This search goes through 10 crystals that contain lithium until one reaches a minimum direct gap of 1.4 eV within 0.3 eV. Calculations use G0W0@PBEsol in VASP, one candidate at a time. All calculations start from structures relaxed with PBEsol.

The mean atomic mass is available for each candidate beforehand:

```json
[
  {"candidate": "LiZnP", "structure": "half-Heusler", "mean atomic mass (u)": 34.4},
  {"candidate": "Li2ZrF6", "structure": "P-31m", "mean atomic mass (u)": 24.3},
  {"candidate": "NaLiAl2O4", "structure": "C2/m", "mean atomic mass (u)": 18.5},
  {"candidate": "Li2CdGeO4", "structure": "C2/m", "mean atomic mass (u)": 32.9},
  {"candidate": "Li2O", "structure": "Pn-3m", "mean atomic mass (u)": 10.0},
  {"candidate": "LiSrH3", "structure": "cubic perovskite", "mean atomic mass (u)": 19.5},
  {"candidate": "Li4YSbO6", "structure": "C2", "mean atomic mass (u)": 27.9},
  {"candidate": "LiSbS2", "structure": "R-3m", "mean atomic mass (u)": 48.2},
  {"candidate": "Li3P", "structure": "P6_3/mmc", "mean atomic mass (u)": 12.9},
  {"candidate": "LiCdP", "structure": "half-Heusler", "mean atomic mass (u)": 50.1}
]
```

In earlier results for crystals that contain lithium, the minimum direct gap is mostly smaller where the mean atomic mass is higher. The search relies on this within these crystals. For Li2O, the first candidate, the calculated minimum direct gap is 5.0 eV. Too high. The next candidate, Li2ZrF6, has a higher mean atomic mass of 24.3 u and gives 11.2 eV. For Li2ZrF6, the result moved the wrong way. The mean atomic mass is evidently not the only factor. Since the value is too high, we choose LiCdP, whose mean atomic mass is higher at 50.1 u. The result is 1.2 eV. With this result, the sought crystal is found and the search is complete.